The biaxial strain in the (001) plane that gives HfO2 (Pca2_1) a chosen density

The task is to find the biaxial strain in the (001) plane that brings the density of HfO2 (Pca2_1) to 10.292 g/cm³, within 0.030 g/cm³. Each run uses PET-MAD-S 1.6 in UPET. Runs are possible at -2, -1, 0, +1 and +2 % only.

Starting at -2 %, the calculation gives 10.750 g/cm³. So far the result is too high, and stretching a crystal usually lowers its density. The next run therefore uses -1 % and yields 10.604 g/cm³. A straight line through the last two runs reaches the target at about +1.1 %. The nearest available setting is +1 %, and it gives 10.308 g/cm³. This meets the target of 10.292 g/cm³ within the tolerance, so no further run follows.